The aim was to find the strain along [111] under uniaxial stress at which the isotopically pure lattice thermal conductivity at 300 K of ZnTe (zinc blende) reached 18.1 W/(m K) within 0.2 W/(m K). This was determined from r2SCAN calculations in the unnamed plane-wave code. The grid of settings comprised 0, +0.5, +1 and +1.5 % only.

A first calculation was made at 0 % and gave 20.8 W/(m K). Since the result from the extreme setting used first was too high, all remaining candidates lay on one side of it. The run with +1 % followed and yielded 18.8 W/(m K).

A straight line through the last two runs reached the target at about +1.35 %. The nearest available setting was +1.5 %, which gave 17.6 W/(m K). Between +1 % and +1.5 %, two adjacent settings, the results enclosed the target of 18.1 W/(m K), but neither came within the tolerance. The closer of the two was +1.5 %, which gave 17.6 W/(m K). By linear interpolation, the target would be reached at about +1.29 %.